### Search over pressure for the target density of RuO4 (C2/c)

This search looks for the pressure at which the density of RuO4 (C2/c) comes to 3.602 g/cm³, within 0.030 g/cm³, using HSE06+D3 in VASP 6.6.1. We can run calculations only at 0, 1, 2 and 3 GPa.

A first run at 0 GPa returns 3.347 g/cm³.

Because pressure raises the density, a result that is too low points to 1 GPa as the next setting. That run gives 3.620 g/cm³.

The result matches the target of 3.602 g/cm³ within the tolerance, and the search stops after two runs.

Between the runs, exactly 3.602 g/cm³ corresponds to about 0.93 GPa by interpolation.